Finding the biaxial strain in the (001) plane that gives BiSbTe2Se (Cm) a target in-plane stress

The aim here is to find the biaxial strain in the (001) plane at which BiSbTe2Se (Cm) has an in-plane stress of 1.25 GPa, within 0.10 GPa, using PET-OMat-S+D3(BJ) calculations in UPET. The permitted settings are fixed at -3, -1.5, +1.5 and +3 %, and no other values can be requested.

We start at +1.5 %, which gives 0.71 GPa. At this point the result is too low. It is known that more stretching needs more tensile stress, so the search moves to +3 %, obtaining 1.26 GPa.

That is within the tolerance of the target value, and no further runs are needed. Between the runs made, the value of 1.25 GPa itself would be reached at approximately +2.97 %.